We want to find the biaxial strain in the (001) plane at which ZrV2 (cubic Laves) has a volume per atom of 15.840 Å³, give or take 0.020 Å³. To get there, we run PBEsol in the unnamed plane-wave code. We can only run it at -2.4, -1.2, 0, +1.2 and +2.4 %, so those are the settings to pick from.

Starting at +2.4 %, we get 16.116 Å³.
The value so far is too high, and we know that stretching a crystal usually gives it more volume. That points us to 0 %, which gives 15.913 Å³.
A linear estimate based on the last two runs says about -0.9 %. The nearest setting we have is -1.2 %, giving 15.849 Å³.
That's within the tolerance of the target, so we can stop here.